I sought, among 9 crystals that contain indium, a crystal with a volume per atom of 10.9 Å³ within 0.8 Å³. The volume per atom was computed with PBE+D3(BJ) in VASP 6.6.1, one candidate at a time.

To guide the search, I use the mean atomic mass, which is known for all candidates and given below.

```
candidate            mean atomic mass (u)
InB3N4 (Imm2)                        25.4
In2Au3SnBi3 (P3m1)                  174.0
LiInBi7SbTe14 (Pm)                  145.5
In2B4Sb3P3 (Amm2)                    60.9
In2SeS (Pm)                          85.2
LiInBr4 (Cmmm)                       73.6
Ga2In2TeSeS2 (P3m1)                  80.0
Al3InB4N8 (Pmm2)                     21.9
In2Bi2Te3 (R-3m)                    147.2
```

Among crystals that contain indium, a higher mean atomic mass has mostly gone together with a larger volume per atom in earlier results, and I let this guide my choice.

1. I began with LiInBi7SbTe14, for which the volume per atom comes out as 32.0 Å³.
2. The result is above the target. Moving to a lower mean atomic mass, I took Al3InB4N8, at 21.9 u, which gives 11.1 Å³.

The search is over: this is the crystal that meets the target of 10.9 Å³.